**Biaxial strain in the (10-10) plane required for a target density of states near the Fermi level in CoAuAs2 (P-3m1)**

The aim is the biaxial strain in the (10-10) plane at which CoAuAs2 (P-3m1) has a density of states near the Fermi level of 0.742 states/eV per atom, within 0.004 states/eV per atom. Runs with PBE in VASP 6.6.1 are used to find it. Runs are available only at -1.5, 0, +1.5 and +3 %.

The first run, at -1.5 %, gives 0.685 states/eV per atom. An end-of-range setting was used first. Its value was too low, and only one direction was left open. The next run, at +1.5 %, gave 0.744 states/eV per atom. This is within the tolerance. The search ends after two runs. The runs, interpolated, put exactly 0.742 states/eV per atom at about +1.40 %.